**Searching crystals of space group P-42m for a given bulk modulus**

Task: among 12 crystals of space group P-42m, identify one whose bulk modulus is 12.5 GPa to within 2.0 GPa. The bulk modulus is obtained with PBEsol calculations in GPAW 26.7.0, one crystal at a time.

The following table lists the formation energy for each candidate, taken from earlier calculations.

```
candidate   formation energy (eV/atom)
Li2VCuS4                       -0.9364
Zn4TeSeS2                      -0.6397
Ga5CuS8                        -0.6654
Cd4Te2SeS                      -0.4656
Li2HgI4                        -1.0093
ZnCdHg2Te4                     -0.2723
LiVCu2S4                       -0.7847
ZnIn2Se4                       -0.5644
Zn4Te2SeS                      -0.5330
ZnIn2S4                        -0.6553
Cd4TeSe2S                      -0.5186
Hg4TeSe2S                      -0.2003
```

Earlier results for crystals of space group P-42m show that those with a higher formation energy mostly have a higher bulk modulus. This guides the choice.

We begin with Zn4Te2SeS, which gives 58.5 GPa. The result is too high, so a crystal with a lower formation energy comes next: Li2HgI4, with a formation energy of -1.0093 eV/atom. It gives 12.1 GPa. This crystal therefore meets the requirement, which ends the search.